Using LDA in GPAW 26.7.0, we look for the pressure at which OsO2 (rutile) reaches a mean nearest-neighbour distance of 1.908 Å, allowing a deviation of 0.001 Å. It is worth keeping in mind that the runs are limited to a fixed set of settings, namely 0, 5, 10 and 15 GPa.

The first run, at 0 GPa, gives 1.918 Å.

As pressure usually brings the atoms closer together, and the present value is too high, the search moves towards 5 GPa. With this setting we obtain 1.908 Å. Since this lies within the tolerance, no further runs are needed. In total the search took two runs.